The question was which of 12 crystals that contain calcium has a minimum direct gap of 6.85 eV, within 0.20 eV. I calculated the minimum direct gap one candidate at a time with PBE in ABINIT. For each candidate, the formation energy is known from previous calculations:

| candidate | formation energy (eV/atom) |
|---|---|
| CaHI (P6_3/mmc) | -1.09 |
| CaMgC2O6 (R-3) | -2.17 |
| CaF2 (rutile) | -3.93 |
| CaMgSi2O6 (R-3) | -2.74 |
| CaMgZnN2 (P2/c) | -0.60 |
| Ca2ZrTiO6 (P4mm) | -3.13 |
| CaHCl (P6_3/mmc) | -1.46 |
| CaTi2PbO6 (Amm2) | -2.72 |
| CaSc2Si2 (P4mm) | -0.27 |
| BaCaZr2O6 (Amm2) | -3.21 |
| CaHBr (P6_3/mmc) | -1.31 |
| CaF2 (fluorite) | -3.97 |

Earlier results for crystals that contain calcium show that those with a higher formation energy mostly have a smaller minimum direct gap, so I used that to guide the choice.

First up was CaHBr, with a result of 3.48 eV. Too low, so I picked BaCaZr2O6, whose formation energy of -3.21 eV/atom is lower. Its result was 3.75 eV. The value was below the target. Going to a lower formation energy meant CaF2 (fluorite), at -3.97 eV/atom, which gave 7.44 eV. A straight line through the last two results puts the target at a formation energy of about -3.85 eV/atom. Of the candidates left, CaF2 (rutile) comes nearest (-3.93 eV/atom), and it gave 6.78 eV. This one fits, and the search ended after four runs.